For CuBr2 (C2/m), we look for the biaxial strain in the (001) plane that gives a Fermi velocity of 3.34 ×10⁵ m/s (within 0.01 ×10⁵ m/s). Calculations with r2SCAN+D3(BJ) in GPAW will tell us. The answer must come from the settings we can actually run. Those are -1.6, -0.8, 0, +0.8 and +1.6 %, and only those.

Run one, at -0.8 %, gives 3.39 ×10⁵ m/s.

We are too high, and one point says nothing about the slope. Next we run at -1.6 %, and get 3.42 ×10⁵ m/s.

A linear estimate from the last two runs puts the target near +0.53 %. We take the closest setting we have, +0.8 %. The result is 3.34 ×10⁵ m/s.

That is within the tolerance, so the search ends.